Calculations with r2SCAN in VASP 6.6.1 are used to find the pressure at which the minimum direct gap of MnGeO3 (R-3) equals 2.241 eV to within 0.010 eV. Calculations are restricted to the settings 0, 5, 10, 15 and 20 GPa.

A first run at 15 GPa gives a value of 2.300 eV. Above target. A run at 10 GPa is added to determine the direction and returns 2.235 eV. This is within tolerance of the target, and the search ends.